## Searching crystals of space group P4/mmm for a specified formation energy

Among 12 crystals of space group P4/mmm, one with a formation energy of -2.95 eV/atom to within 0.10 eV/atom is sought. Candidates are calculated one after another, using PBEsol in GPAW 26.7.0. For each candidate, the mean atomic mass is known in advance. The values are as follows.

| candidate | mean atomic mass (u) |
|---|---|
| Sr6SeCN2 | 64.5 |
| KScZr2O6 | 36.2 |
| Ca2TiNbO6 | 31.7 |
| Sr2SbH | 74.5 |
| HgGeTeS | 108.2 |
| HfNbN2 | 74.9 |
| MnFe2CoPt2 | 102.6 |
| NaTi2SbC | 50.5 |
| Ti2NbAl12Mo | 38.0 |
| Cs2CuBiCl6 | 75.1 |
| GaInSb2 | 107.0 |
| CsRbSn2Cl6 | 66.8 |

The selection relies on a trend seen in earlier results for crystals of space group P4/mmm: a higher mean atomic mass mostly accompanies a higher formation energy. The first calculation, for HgGeTeS, gives -0.05 eV/atom. This is above the target, so a crystal with a lower mean atomic mass is taken next: KScZr2O6, with a mean atomic mass of 36.2 u. It gives -2.95 eV/atom. The result agrees with the target of -2.95 eV/atom within the tolerance, and this crystal is therefore the one that was sought.